Problem: find the share of Re replaced by Fe at which the entropy at 298 K of TiRe (CsCl type) reaches 26.24 J/(K·mol of atoms) within 0.30 J/(K·mol of atoms). The entropy at 298 K is calculated with PET-OMAD-S in UPET. Only the settings 0, 25, 50, 75 and 100 % can be computed.

The search begins at 100 %, where the value obtained is 24.84 J/(K·mol of atoms). An extreme setting was used first and gave a value below the target. The search is thus confined to the settings on the opposite side, of which 50 % is taken next. It yields 27.73 J/(K·mol of atoms). Assuming a straight line through the last two results, the target lies near 76 %. The run is made at the closest available setting, 75 %, and gives 26.27 J/(K·mol of atoms). The deviation from 26.24 J/(K·mol of atoms) is within the tolerance. The search is complete after three runs.